### Locating the biaxial strain in its plane at which Mo2SeS3 (single layer) reaches a target band gap

At which biaxial strain in its plane does the band gap of Mo2SeS3 (single layer) reach 1.39 eV, within 0.02 eV? This is answered with PBE calculations in GPAW 26.7.0. Runs are available only at 0, +0.5, +1 and +2 %.

The search begins at 0 %, with a result of 1.60 eV. Run one sat at the edge of the available settings and came out too high. With one side left to search, +0.5 % is next. Result: 1.50 eV. By a linear estimate the target lies at about +1.05 %. The next run is at the nearest available setting, +1 %: 1.39 eV. The target was 1.39 eV. This result is within tolerance, and the search stops here.